Among 10 crystals that contain titanium, the search is for one with a density of states at the Fermi level of 0.606 states/eV per atom within 0.040 states/eV per atom, using r2SCAN calculations in the unnamed code, one candidate at a time. From earlier calculations, the mean nearest-neighbour distances of the candidates are as follows.

```
candidate	structure	mean nearest-neighbour distance (Å)
TiRuPb2O6	I4/m	2.11
TiNb3N4	Imm2	2.19
TiC	rock salt	2.16
TiTa	CsCl type	2.83
Ti2N	I4_1/amd	2.05
Ti3W3SiGe2	P-62m	2.56
HfTiN2	P4/mmm	2.20
Ti2FeSe2S2	C2/m	2.39
TiNbMo2	Heusler	2.76
MgTiTlAg	F-43m	2.92
```

The choice draws on earlier results for crystals that contain titanium: those with a larger mean nearest-neighbour distance mostly show a higher density of states at the Fermi level.

The search opens with TiNbMo2, which gives 1.146 states/eV per atom. This is too high, so a crystal with a smaller mean nearest-neighbour distance is next: Ti2FeSe2S2, with 2.39 Å. It gives 0.632 states/eV per atom. This crystal is the one the search was looking for, found after two runs.